### Tuning the mean nearest-neighbour distance of MoSe2 (single layer) by strain along the line at right angles to a shortest lattice vector under uniaxial stress

The question is at which strain along the line at right angles to a shortest lattice vector under uniaxial stress the mean nearest-neighbour distance of MoSe2 (single layer) reaches 2.529 Å, within 0.001 Å. We answer it with Stillinger-Weber calculations in LAMMPS. Keep in mind that the calculations are available at -1.2, 0, +1.2 and +2.4 % and at no other settings.

Run 1 is at +1.2 % and yields 2.533 Å.

The current value is too high, and stretching a crystal usually moves its atoms apart. This points to −1.2 % as the next setting. The run gives 2.518 Å.

Drawing a straight line through the last two results, the target falls at about +0.6 %. The nearest setting we can use is 0 %. It gives 2.529 Å.

This falls inside the tolerance, so no further runs are needed. In total the search took three runs.